### The pressure at which Ca2TaBiO6 (I4/m) reaches a target minimum direct gap

The minimum direct gap of Ca2TaBiO6 (I4/m) is to be brought to 2.528 eV, within 0.008 eV, by adjusting the pressure. Each setting is calculated with PBE using Quantum ESPRESSO. Calculations are available only at the following settings: 0, 2.5, 5 and 10 GPa.

The first run, at 0 GPa, gives 2.568 eV. The first run was made at a setting at one end of the range, and its value was too high, so only settings on one side remain. The next run therefore uses 5 GPa, which gives 2.486 eV. A linear estimate based on the last two runs gives about 2.4 GPa. Taking the nearest available setting, 2.5 GPa, the result is 2.528 eV. As this falls within the tolerance, the search is complete.